This search covers 10 films that contain silicon. The goal is a minimum direct gap of 2.8 eV, within 0.1 eV. Each candidate is calculated in turn with PBEsol in VASP 6.6.1. Earlier calculations give the mean nearest-neighbour distance for every candidate. They are listed here.

| candidate | crystal structure | film | mean nearest-neighbour distance (Å) |
|---|---|---|---|
| HfSiC2(11-20) | P6_3mc | 6.7 Å | 1.9017 |
| Mg5Si5Sb2As8(11-20) | – | 10 Å, Sb at the surface | 2.4003 |
| MgSiO3(001) | C2/m | 22.1 Å | 1.7008 |
| AlSiP3(001) | Pnma | 12.1 Å | 2.2446 |
| Zr3Si3N6Cl2F4(010) | – | 7 Å, Cl at the surface | 1.7974 |
| AlGaSi2O7(001) | – | 9 Å, Ga at the surface | 1.6514 |
| SiO2(0001) | – | 7 Å, O at the surface | 1.5886 |
| ZrSiSeO3(110) | – | 9 Å, Se at the surface | 1.8243 |
| Mg5Si5Bi2As8(11-20) | – | 10 Å, Bi at the surface | 2.4106 |
| Si4GeC3(010) | Cm | 8.0 Å | 1.9166 |

Candidates are chosen with one trend in mind. In earlier results for films that contain silicon, those with a larger mean nearest-neighbour distance mostly show a smaller minimum direct gap. The first candidate is ZrSiSeO3(110). Its minimum direct gap comes out as 1.7 eV. The result is below the target. The next candidate should have a smaller mean nearest-neighbour distance. That is SiO2(0001), at 1.5886 Å, which gives 3.6 eV. From a straight line through the last two results, the mean nearest-neighbour distance should be about 1.6878 Å. MgSiO3(001), with 1.7008 Å, is the nearest one left. It gives 2.8 eV. The result is within the tolerance of the target. This crystal is the answer, found after three runs.